Sought: one of 9 crystals of the NiAs type with a Fermi velocity of 5.063 ×10⁵ m/s, within 0.300 ×10⁵ m/s. Candidates are calculated one at a time with PBE in CP2K 2026.2. The crystal structures had been relaxed with LDA before these calculations. For all candidates the mean atomic mass is known and listed below.

```
candidate  mean atomic mass (u)
GeSn                         96
AuSn                        158
NbN                          53
TiS                          40
CrP                          41
TiP                          39
HfP                         105
NbP                          62
VP                           41
```

The choice is guided by earlier results for crystals of the NiAs type: a higher mean atomic mass usually comes with a higher Fermi velocity.

The first candidate is AuSn, with a Fermi velocity of 11.321 ×10⁵ m/s.

The value lies above the target, so GeSn is chosen for its lower mean atomic mass, 96 u. It yields 11.156 ×10⁵ m/s.

This is too high, so the next candidate has a lower mean atomic mass: TiP, with 39 u. It gives 3.454 ×10⁵ m/s.

Following a linear estimate, the target should lie at a mean atomic mass of about 51 u. No remaining crystal is closer to this than NbN, at 53 u. Its result is 5.014 ×10⁵ m/s.

This is within the tolerance, and the search stops at this crystal after four runs.